The target is a volume per atom of 13.553 Å³, within 0.700 Å³, among 11 crystals of space group I-4m2. Each candidate's volume per atom is calculated in turn with PW91 in SIESTA. Below is the mean atomic mass of each candidate, which is already known.

```
candidate  mean atomic mass (u)
ZrTiO4                     33.8
GeSb2S4                    63.5
ZnCd2Te3                  112.2
Li2NiAuO4                  41.7
ZnCd2Se3                   87.9
GeSb2Se4                   90.3
Al3Sb2As                   66.6
Sc5In2N7                   39.5
AlIn2SbP2                  73.4
ZnCd2S3                    64.4
Li2MnCoO4                  24.0
```

Among crystals of space group I-4m2, a higher mean atomic mass has mostly gone with a larger volume per atom in earlier results. That guided the choice here.

1. I started with Al3Sb2As. Its volume per atom comes out as 28.233 Å³.
2. Too high. I moved to a lower mean atomic mass with Li2MnCoO4 (24.0 u), which gives 8.501 Å³.
3. A straight line through the last two results puts the target at a mean atomic mass of about 34.9 u. Of those left, ZrTiO4 comes nearest (33.8 u), and it gives 13.159 Å³.

So this crystal is the one that was wanted, and no further candidates need to be checked.